Goal: find the pressure at which HfC (rock salt) has a product of resistivity and mean free path of 27.99 ×10⁻¹⁶ Ω m², give or take 0.03 ×10⁻¹⁶ Ω m². Method: r2SCAN in the unnamed plane-wave code. The settings we could run are 0, 4, 8 and 16 GPa. Nothing in between was computed.

At 4 GPa the result is 27.74 ×10⁻¹⁶ Ω m². That's too low, and one run doesn't show which way to go, so the next is at 0 GPa. It gives 27.97 ×10⁻¹⁶ Ω m². This one is inside the tolerance, and the search ends with two runs.